## Search among crystals that contain aluminium for a given maximum zone-centre phonon frequency without LO shift

The aim was to find which of 11 crystals that contain aluminium had a maximum zone-centre phonon frequency without LO shift of 265.1 cm⁻¹, within 20.0 cm⁻¹. The maximum zone-centre phonon frequency without LO shift was calculated with PET-OMat-S in UPET 0.3.1, one candidate at a time. Before the search, the mean nearest-neighbour distance of each candidate was known from earlier calculations. The values were these.

```
candidate  structure  mean nearest-neighbour distance (Å)
Sc3AlN4       P4/mmm                               2.1326
Al2GaN3         P3m1                               1.9120
TiTaAlRu        Pmmm                               2.7094
TiAlNi6         Pmm2                               2.5013
AlCuPd2       I4/mmm                               2.6438
AlNiCu2        F-43m                               2.4950
Al6GaSb7       I-4m2                               2.6964
AlAu5          P-62m                               2.8578
HfAlW          P-6m2                               2.7443
Ti3Al2Cu        P2/m                               2.7414
ZrAlN2         P-3m1                               2.1574
```

The choice of candidates followed earlier results for crystals that contain aluminium, in which a larger mean nearest-neighbour distance mostly came with a lower maximum zone-centre phonon frequency without LO shift. First, Al2GaN3 was calculated, giving 759.2 cm⁻¹. This was too high, so a crystal with a larger mean nearest-neighbour distance came next: AlCuPd2, with 2.6438 Å. It gave 265.4 cm⁻¹. With this result, the crystal that had been sought was found after two runs.